The biaxial strain in the (0001) plane at which the minimum direct gap of SiP2O7 (P6_3/m) reaches 6.12 eV within 0.01 eV is sought. It is determined by PBEsol calculations with VASP. Results can be obtained at -2, -1, 0, +1 and +2 % and at no intermediate or additional settings.

The first run, at 0 %, gives 6.00 eV. Too low. A second run at -1 % is needed to establish the direction and gives 6.07 eV.

A linear estimate from the last two runs puts the target near -1.7 %. At -2 %, the closest setting available, 6.13 eV is obtained. Since the target is reached within the tolerance, the search is complete.